Our question: among 11 crystals that contain tin, which one has a mean nearest-neighbour distance of 2.8263 Å, to within 0.0300 Å? Each candidate is calculated separately with MACE-MPA-0 in MACE.

The table below gives the mean atomic mass of each candidate, which we know beforehand.

```
candidate    structure  mean atomic mass (u)
Mn3Ga2Co6Sn      P-3m1                 64.71
ScPtSn2         P4/mmm                119.36
Ba3HfSn2O9        Cmmm                 64.79
Cu2SnBi          P-6m2                113.70
CuAuSn2           Imm2                124.48
Si3GeSn2N8          Cc                 36.17
BaFeSn2O6       P4/mmm                 52.66
Si3Ge4Sn         P-4m2                 61.69
CaMnSnO4          Imma                 39.67
In7Cu4Sn         P-43m                 98.05
PtSn4           P4/nbm                133.98
```

For crystals that contain tin, earlier results suggest that a higher mean atomic mass usually goes with a larger mean nearest-neighbour distance. This helps us decide which candidate to try.

1. Our first calculation is for BaFeSn2O6, with a result of 2.2020 Å.
2. We are below the target, so we go to Cu2SnBi, whose mean atomic mass of 113.70 u is higher. This gives 2.6558 Å.
3. To bring the value up toward the target, we try CuAuSn2, with a higher mean atomic mass of 124.48 u. The result is 2.6878 Å.
4. The result is below the target. Following the rule of thumb, we move to a higher mean atomic mass and choose PtSn4 (133.98 u), which gives 2.8418 Å.

We are now close enough to the target of 2.8263 Å, and this crystal is the one we wanted.